To establish the pressure that gives NiIrRu2 (P2/m) a lattice parameter c of 4.478 Å (tolerance 0.004 Å), a series of PBEsol calculations was performed with VASP 6.6.1. Runs are available at 0, 5, 10 and 20 GPa and at no other settings.

We began at 5 GPa, which yielded 4.540 Å. The value obtained so far was too high. Since pressure usually shortens the lattice parameters, the next run used 20 GPa, which gave 4.480 Å. With this value inside the tolerance, the search was concluded.